### A survey of crystals that contain germanium for a chosen effective hole mass

Out of 11 crystals that contain germanium, we look for a crystal whose effective hole mass comes to 0.19 mₑ, allowing 0.03 mₑ. Its effective hole mass is computed candidate by candidate with LDA in GPAW 26.7.0 with local orbitals. Before these calculations, the crystal structures had been relaxed with a different method, namely rev-vdW-DF2. Before the search begins, it helps to recall the band gap of each candidate, which earlier calculations have already provided. These values are given in the following table.

<table>
<tr><th>candidate</th><th>band gap (eV)</th></tr>
<tr><td>MgGeO2 (Pnma)</td><td>1.18</td></tr>
<tr><td>Ge2Sn2TeS3 (Pm)</td><td>0.37</td></tr>
<tr><td>Ge4SeS3 (R3m)</td><td>0.30</td></tr>
<tr><td>ScGe2BiS5 (P3m1)</td><td>0.81</td></tr>
<tr><td>Ge2Sn2TeSeS2 (Pm)</td><td>0.40</td></tr>
<tr><td>Ge2SeS (Pmc2_1)</td><td>0.87</td></tr>
<tr><td>YGe2SbSe5 (P3m1)</td><td>0.66</td></tr>
<tr><td>GeS (Cmcm)</td><td>0.37</td></tr>
<tr><td>Ge3SnSe4 (P2_1/m)</td><td>0.47</td></tr>
<tr><td>Ge4TeSe3 (Pm)</td><td>0.46</td></tr>
<tr><td>GePbPBr (Pmn2_1)</td><td>0.41</td></tr>
</table>

Among crystals that contain germanium, a larger band gap has mostly gone together with a larger effective hole mass in earlier results, and the search uses this to decide which candidate to try. Our first calculation is for Ge2SeS, and it returns an effective hole mass of 0.42 mₑ. Because the last value is too high, the next candidate should have a smaller band gap. YGe2SbSe5, at 0.66 eV, is chosen and yields 0.81 mₑ. The result for YGe2SbSe5 moved away from the target, against the rule of thumb, so the band gap is clearly not all that counts. The search continues nonetheless. Being above the target, the result points toward a smaller band gap, so we calculate Ge4SeS3 (0.30 eV) and find 0.20 mₑ. This is within the tolerance around the target of 0.19 mₑ, so the crystal sought has been found.